Among 12 crystals that contain lithium, one was sought whose longitudinal speed of sound came to 7.49 km/s, to within 0.10 km/s. The candidates were calculated one by one with LDA, using the unnamed code. For each candidate, the mean nearest-neighbour distance was available from previous calculations, as the table shows.

| candidate | structure | mean nearest-neighbour distance (Å) |
|---|---|---|
| Na2Li2Ta3NbO12 | R3 | 1.9629 |
| NaLiTaNbO6 | R3 | 1.9582 |
| Li8TiO6 | P6_3cm | 1.8689 |
| Li3PSe4 | I-42m | 2.3155 |
| Na2Li2TaNb3O12 | R3 | 1.9509 |
| LiPt7 | Fm-3m | 2.7229 |
| LiNiCu2 | P4/mmm | 2.4500 |
| Li2BrCl | R-3m | 2.5485 |
| LiTa2AgO6 | R32 | 2.0044 |
| Li3PSe3S | Cm | 2.2312 |
| Li8SnO6 | P6_3cm | 1.9086 |
| LiAg7 | Fm-3m | 2.8128 |

In choosing among the candidates, use was made of earlier results for crystals that contain lithium: those with a larger mean nearest-neighbour distance had mostly shown a lower longitudinal speed of sound. The first crystal calculated was LiAg7. Its longitudinal speed of sound came out at 4.15 km/s. The value lay below the target. The next candidate therefore had a smaller mean nearest-neighbour distance: LiTa2AgO6, with 2.0044 Å, which gave 5.63 km/s. As the value was below the target, Li8TiO6 was calculated next, having a smaller mean nearest-neighbour distance, 1.8689 Å. It gave 7.98 km/s. By a linear estimate through the last two results, the target lay at a mean nearest-neighbour distance of about 1.8972 Å. Of those not yet calculated, Li8SnO6, at 1.9086 Å, came closest. It gave 6.69 km/s. After four runs, the search was brought to a close with no crystal found. The results gathered up to that point, read according to the guiding rule, placed the mean nearest-neighbour distance of the sought crystal between 1.8689 Å and 1.9086 Å. No remaining candidate had a value in that interval, and the closest result had been 7.98 km/s for Li8TiO6.